We want the biaxial strain in the (010) plane at which the band gap of MgZn2CdO4 (Pm) reaches 0.652 eV, within 0.007 eV, and we find it with WC calculations in GPAW 26.7.0. The structures we start from come out of an earlier relaxation with PBEsol, not with the method used here. Here the calculations cover -1, 0, +1 and +2 % and no other settings.

Running first at 0 %, we get 0.754 eV.

That is too high, and one run doesn't tell us which way to go, so we try +2 % next, which gives 0.653 eV. Close enough: the result sits within the tolerance, so the search ends here.